Calculations with r2SCAN+D3(BJ), performed in GPAW, are used to locate the pressure at which CdO (CsCl type) has a Fermi velocity of 1.529 ×10⁵ m/s, within 0.004 ×10⁵ m/s. The geometries were not optimised in these calculations but taken from an earlier relaxation with r2SCAN. Calculations are available only at the following settings: 0, 3, 6 and 12 GPa.

At 0 GPa, the starting point, the calculation returns 1.505 ×10⁵ m/s. Since the first run already used an extreme setting and its result came out too low, there was no choice about the direction of the next step. That step was 6 GPa, with a result of 1.553 ×10⁵ m/s. On a linear estimate from the last two runs, the target lies near 3.0 GPa. The nearest setting on offer is 3 GPa, with a result of 1.530 ×10⁵ m/s. This meets the target within the tolerance, and three runs were needed in all.